I look for a maximum zone-centre phonon frequency without LO shift of 345 cm⁻¹, within 5 cm⁻¹, among 9 crystals that contain antimony. The calculations are done with PET-OMAD-S in UPET, one crystal at a time. For every candidate the mean atomic mass is known in advance, as the following table shows.

\begin{tabular}{lr}
\hline
candidate & mean atomic mass (u) \\
\hline
Al2GaSb3 (P3m1) & 81 \\
Al3Ga2Sb2As3 (Cm) & 69 \\
Ga2InSb3 (Imm2) & 103 \\
SbAs3Te5Se (Cm) & 106 \\
CuSbS2 (R3m) & 62 \\
Ga3SbAs2 (P3m1) & 80 \\
In3SbP2 (I-4m2) & 88 \\
Cu4SbAs (P4mm) & 75 \\
Al2Ga4Sb3P3 (P3m1) & 66 \\
\hline
\end{tabular}

For crystals that contain antimony, I know from earlier results that the maximum zone-centre phonon frequency without LO shift mostly falls as the mean atomic mass rises. Where I need a lower maximum zone-centre phonon frequency without LO shift, I pick a candidate whose mean atomic mass is higher. My first choice is Cu4SbAs, with a result of 221 cm⁻¹. That is too low, so I turn to a crystal with a lower mean atomic mass: CuSbS2, at 62 u. It gives 346 cm⁻¹. This is close enough to the target of 345 cm⁻¹, so I stop here with this crystal after two runs.